# Reaching a target volume per atom in KYMgN2 (P-4m2) by adjusting the pressure

Using PBEsol in Quantum ESPRESSO, we look for the pressure that brings the volume per atom of KYMgN2 (P-4m2) to 21.0 Å³, with a tolerance of 0.1 Å³. The available settings are limited to 0, 1, 2, 3 and 4 GPa.

We start at 0 GPa and get 21.2 Å³. Our current value is too high, and pressure lowers the volume per atom. The search therefore moves to 2 GPa, which gives 20.2 Å³. At 0 GPa we are on one side of the target and at 2 GPa on the other. A run at 1 GPa, between the two, gives 20.6 Å³. Here the search finds no suitable setting. Neighbours 0 GPa and 1 GPa give results on either side of 21.0 Å³, and both are outside the tolerance. The best we can do is 0 GPa, at 21.2 Å³. Interpolating in a straight line between the two results, the target would be reached at about 0.3 GPa.

To close this part, the table below shows each of the runs in turn, in the order they were made.

| pressure (GPa) | volume per atom (Å³) |
|---|---|
| 0 | 21.2 |
| 2 | 20.2 |
| 1 | 20.6 |